## Search over pressure for the minimum direct gap of Sc2Ge2Te5 (P-3m1)

Goal: find the pressure at which Sc2Ge2Te5 (P-3m1) has a minimum direct gap of 0.86 eV, within 0.03 eV. We use G0W0@PBE calculations in VASP 6.6.1. The structures used here come from an earlier relaxation with rev-vdW-DF2. The data set covers 0, 2, 6 and 8 GPa and no other settings.

At 0 GPa, the first run gives 1.03 eV. The first run used a setting at one end of the range. Its result was too high. Only settings on one side are left. The next run uses 6 GPa and gives 0.58 eV. Drawing a straight line through the last two results puts the target near 2.3 GPa. The closest setting we can use is 2 GPa. The result is 0.84 eV. The result is within the tolerance, so no further run is needed.